The task is to find a crystal with a volume per atom of 25.6 Å³ among 11 crystals that contain germanium. A result within 0.7 Å³ counts. We run rVV10 in the unnamed code, one candidate at a time.

To guide the choice, we use the mean atomic mass. It is known for all candidates, as listed below.

```
candidate,mean atomic mass (u)
Si2GeC (P-6m2),35.2
GeH9C3Cl (P2_1/m),10.9
HfTi2GeO8 (Pmm2),39.6
GeSb2Te2Se2 (R3m),104.2
GeBiSbSe4 (R3m),102.8
GeSnSeS (Pmc2_1),75.6
HfSi3Ge2C2 (P3m1),54.0
Ge7SnSe8 (Cm),78.7
Ga3Ge2 (R-3m),70.9
SiGeSn2O8 (Immm),38.8
Al2Ge2Se5 (P-3m1),66.0
```

In earlier results for crystals that contain germanium, mean atomic mass and volume per atom mostly rise together. So we pick candidates by their mean atomic mass.

The first candidate is Si2GeC. Its volume per atom comes out at 22.2 Å³. Since the value is too low, a crystal with a higher mean atomic mass is chosen next. This is HfSi3Ge2C2, with 54.0 u, and it gives 15.6 Å³. This is a setback. HfSi3Ge2C2 took us away from the target, against the rule of thumb. The mean atomic mass alone does not decide the result. We go on. To bring the value up, the next candidate has a higher mean atomic mass: GeBiSbSe4 (102.8 u). The result is 27.8 Å³. Too high, so the next pick has a lower mean atomic mass. That is Ge7SnSe8, at 78.7 u, and it comes out at 25.5 Å³. We have found the crystal we were looking for. The search is over.